At what pressure does MgO (rock salt) have a volume per atom of 9.06 Å³, within 0.03 Å³? PBEsol runs in the unnamed code are used to find out. Runs are possible only at -2, -1, 0, 0.3, 0.7, 1.5, 3, 5, 7.5 and 10 GPa.

Starting at 0 GPa yields 9.35 Å³. So far the result is too high, and pressure lowers the volume per atom. That points to 3 GPa, which gives 9.18 Å³. By a linear estimate, the target lies near 5.12 GPa. The next run uses the nearest setting, 5 GPa, and returns 9.08 Å³. That is within the tolerance of the target, so the search ends.